Among 8 crystals that contain sulfur, a crystal with a minimum direct gap of 0.9 eV within 0.1 eV is sought. The minimum direct gap is calculated for one candidate at a time, with PBEsol in GPAW 26.7.0. The table below lists the known mean atomic mass of each candidate.

| candidate | structure | mean atomic mass (u) |
|---|---|---|
| LaCuS2 | P2_1/c | 67 |
| TiSnS4 | I-4 | 49 |
| Hf2Sn2SeS7 | Cm | 75 |
| Pb6Te3Se2S | C2/m | 151 |
| Ca2SeS | P4/mmm | 48 |
| Rb4SnS4 | P-43m | 65 |
| ZnBeTeS | Cm | 59 |
| LiGaS2 | Pna2_1 | 35 |

A trend is known from earlier results for crystals that contain sulfur: a higher mean atomic mass mostly goes with a smaller minimum direct gap. It is applied here to guide the choice.

The first candidate is ZnBeTeS, with a calculated minimum direct gap of 1.8 eV.

With the result too high, Hf2Sn2SeS7 is calculated next, as its mean atomic mass of 75 u is higher. The value obtained is 0.2 eV.

From a straight line through the two most recent points, a mean atomic mass of about 68 u is expected to meet the target. Among those left, LaCuS2 (67 u) is nearest, and its result is 1.2 eV.

No crystal was found. The mean atomic mass sought was narrowed to the range from 67 u to 75 u by the results and the guiding rule, and no untried candidate falls within it. The closest value, 1.2 eV, was recorded for LaCuS2.